Using LDA in VASP, we calculate the formation energy of 10 crystals that contain phosphorus one by one until one comes within 0.030 eV/atom of -0.900 eV/atom. Earlier calculations give the volume per atom for each candidate:

| candidate | structure | volume per atom (Å³) |
|---|---|---|
| Mg3Cu3P4 | P-43m | 17.016 |
| GaIn3SbP3 | R3m | 25.452 |
| AlGa3P4 | Cm | 19.778 |
| B2PN | R3m | 8.557 |
| AlGa4Bi3P2 | R3m | 26.150 |
| NaAg2PS4 | I-42m | 20.922 |
| AlIn4BBi4P2 | C222 | 28.770 |
| TaNbWP3 | P3m1 | 14.900 |
| Ga3PO7 | R3m | 10.818 |
| KGe3P3 | Pmc2_1 | 23.965 |

Earlier results for crystals that contain phosphorus show that those with a larger volume per atom mostly have a higher formation energy. We use that to pick the next candidate.

We start with NaAg2PS4, which gives -0.499 eV/atom.

That is too high, so we pick a crystal with a smaller volume per atom next: Mg3Cu3P4, whose volume per atom is 17.016 Å³. It gives -0.231 eV/atom.

The result for Mg3Cu3P4 moved away from the target, against the rule of thumb, so the volume per atom is not all that counts here. We carry on with the search. To bring the value down, we choose a crystal with a smaller volume per atom, namely Ga3PO7 (10.818 Å³). The result is -2.374 eV/atom.

Drawing a straight line through the last two points, the target should be near a volume per atom of 15.081 Å³. We take TaNbWP3 (14.900 Å³), the nearest one left, and get -0.889 eV/atom.

This is close enough to the target of -0.900 eV/atom, so the search ends with this crystal after four runs.